At what biaxial strain in the (0001) plane does WMo3N4 (P-3m1) reach a mean nearest-neighbour distance of 2.1746 Å, within 0.0020 Å? I worked it out with PBE calculations in VASP 6.6.1. My runs are limited to 0, +1.5, +3 and +4.5 %, with nothing in between.

First I tried +4.5 %. That gives 2.2072 Å. So far the value is too high. We know that stretching a crystal usually moves its atoms apart, so the next setting I tried was +3 %. It gave 2.1941 Å.

That step went the right way but not far enough, so I went further, to +1.5 %. It gives 2.1815 Å. Linearly, the last two runs point to about +0.7 %. I used 0 %, the nearest available setting, which comes out at 2.1698 Å. Between the neighbouring settings 0 % and +1.5 %, the result crosses 2.1746 Å, yet both miss the tolerance. The best I have is 0 %, at 2.1698 Å. If you draw a straight line between the two, it reaches 2.1746 Å at about +0.6 %.